**Finding the biaxial strain in the (100) plane at which Sc3Ga2N5 (C2/m) reaches a target band gap**

Question: at which biaxial strain in the (100) plane does the band gap of Sc3Ga2N5 (C2/m) reach 0.64 eV, within 0.01 eV? Calculations with PBEsol in VASP answer it. Runs are possible only at -2.25, -1.5, -0.75 and 0 %.

A run at 0 % opens the search with 0.73 eV.
The first run uses the setting at one end of the range and gives a value that is too high. Only settings on one side remain, so -0.75 % comes next. It gives 0.70 eV.
The linear estimate from the last two runs is about -2.25 %. We run at -2.25 %, the closest available setting, and get 0.64 eV.
This lies within the tolerance, so the search ends after three runs.